Here, LDA calculations in CP2K locate the biaxial strain in the (100) plane that gives YScGa4N6 (Cm) an effective electron mass of 0.543 mₑ to within 0.020 mₑ. The calculations use crystal structures relaxed beforehand with another method, r2SCAN. Only the settings -0.8, 0, +0.8 and +1.6 % are available for this search.

The search begins at +1.6 %, which yields 0.421 mₑ. The first result, from a setting at the end of the range, lies below the target. The remaining settings all lie on one side, and the search picks 0 % from them. This run returns 0.489 mₑ. The last two runs, joined by a straight line, point to about -1.27 %. The search takes -0.8 %, the nearest available, and obtains 0.590 mₑ. The search ends without a match. The results for -0.8 % and 0 %, two adjacent settings, enclose 0.543 mₑ but both miss the tolerance. Of the two, -0.8 % comes closest with 0.590 mₑ. Interpolating linearly between them gives an estimate of about -0.43 %.

The table below lists every run described above, in the order of execution.

| strain (%) | electron mass (mₑ) |
|---|---|
| 1.6 | 0.421 |
| 0 | 0.489 |
| -0.8 | 0.590 |